# Target volume per atom of ZrAg (P4/nmm): scan over pressure

Calculations with MEAM in LAMMPS 22 Jul 2025 were run for ZrAg (P4/nmm) to find the pressure giving a volume per atom of 18.482 Å³, within 0.090 Å³. Only the settings 0, 3, 6, 9 and 12 GPa were accessible to the calculations.

Starting at 0 GPa, the calculation returned 19.962 Å³. So far the value had been too high. It is established that pressure lowers the volume per atom, so 3 GPa was chosen for the next run, and it gave 19.422 Å³.

A straight line through the last two runs reached the target at about 8.2 GPa. The nearest available setting was 9 GPa, which gave 18.541 Å³. This was close enough to the target, and we stopped the search at that point.